Among 11 crystals of two elements, we searched for one with a Debye temperature of 132.95 K, within 20.00 K, calculating the Debye temperature with RPBE in SIESTA for one candidate at a time.

Earlier calculations had provided the volume per atom for every candidate, as summarised in the following table.

| candidate | volume per atom (Å³) |
|---|---|
| ZrO2 (I4_1/amd) | 14.905 |
| CdTe (wurtzite) | 37.338 |
| HgTe (wurtzite) | 36.879 |
| RhW (P4/mmm) | 15.145 |
| AlIr (CsCl type) | 13.875 |
| WO3 (ReO3 type) | 14.178 |
| ZnTe (wurtzite) | 30.569 |
| HfN (NiAs type) | 12.451 |
| SnC (zinc blende) | 17.121 |
| GaN (wurtzite) | 12.180 |
| NiSi2 (fluorite) | 13.802 |

The selection relied on a trend observed earlier for crystals of two elements: where the volume per atom was larger, the Debye temperature was mostly lower.

The search started with NiSi2 and obtained 439.01 K.

This result was too high, so a crystal with a larger volume per atom was taken next: ZnTe, with 30.569 Å³, gave 216.58 K.

From a straight line through the two latest results, the target was expected near a volume per atom of 36.873 Å³. We therefore calculated HgTe, with 36.879 Å³, and obtained 137.06 K.

The result met the target of 132.95 K within the tolerance, and this crystal was taken as the one sought.